## Crystals that contain germanium: selection by minimum optical phonon frequency

Among 11 crystals that contain germanium, one is sought whose minimum optical phonon frequency equals 27.80 cm⁻¹ within 5.00 cm⁻¹. Each candidate is calculated in turn with GFN1-xTB in tblite 0.8.0. The mean atomic mass of each candidate is already known and is listed in the table below.

```
candidate	structure	mean atomic mass (u)
SiGeSn2	P-4m2	84.53
Si4GeSnN8	R3m	29.70
Si2GeC	P-4m2	35.20
SiGe3	P3m1	61.49
Si3Ge13	P3m1	64.28
GeC	R-3m	42.32
SiGe	wurtzite	50.36
Si2Ge7Sn	R3m	68.33
Ge6SnPb	Pm	95.21
Ge5C3	P-43m	49.90
Ge3Sn4Pb	P3m1	112.49
```

Among crystals that contain germanium, a higher mean atomic mass has mostly gone with a lower minimum optical phonon frequency in earlier results, and the search makes use of this.

The calculation for Si2GeC, the first candidate, gives 155.35 cm⁻¹.

Because the last result is too high, the search moves to a crystal with a higher mean atomic mass, namely Ge6SnPb (95.21 u). The result is 19.29 cm⁻¹.

From the last two results, a linear estimate puts the target at a mean atomic mass of about 91.46 u. The best match among the remaining candidates is SiGeSn2, with 84.53 u. It gives 19.30 cm⁻¹.

The result lies below the target, so the search turns to Si2Ge7Sn, whose mean atomic mass of 68.33 u is lower. Its calculated value is 30.12 cm⁻¹.

This is close enough to the target of 27.80 cm⁻¹, and the search among the crystals ends here.